## Searching films with (111) faces for a target surface energy

The target is a surface energy of 0.55 J/m², with a tolerance of 0.06 J/m². There are 10 films with (111) faces to choose from. Each surface energy comes from a MACE-MPA-0 calculation in MACE.

The table below lists the mean nearest-neighbour distance of each candidate. These values come from earlier calculations.

| candidate | crystal structure | film | mean nearest-neighbour distance (Å) |
|---|---|---|---|
| IrSn2(111) | fluorite | 3.7 Å | 2.767 |
| Fe3W(111) | Cu3Au type | 6.2 Å | 2.509 |
| PtSn2(111) | fluorite | 14.9 Å | 2.812 |
| Mg3Cd(111) | Cu3Au type | 7.6 Å | 3.141 |
| Ti2Ni(111) | antifluorite | 16.9 Å | 2.498 |
| NiSi2(111) | fluorite | 15.6 Å | 2.327 |
| PdRu3(111) | Cu3Au type | 4.4 Å | 2.591 |
| Cu3Au(111) | Cu3Au type | 10.9 Å | 2.631 |
| Ni3Pt(111) | Cu3Au type | 6.2 Å | 2.543 |
| Fe3Pt(111) | Cu3Au type | 8.6 Å | 2.596 |

The choice of candidate relies on earlier results for films with (111) faces. In those results, the surface energy is mostly lower where the mean nearest-neighbour distance is larger. The search starts with Fe3W(111). The result is 2.64 J/m². The value exceeds the target. The search moves to a larger mean nearest-neighbour distance. Mg3Cd(111) has 3.141 Å and gives 0.53 J/m². This matches the target of 0.55 J/m² within the tolerance. The search ends with this crystal.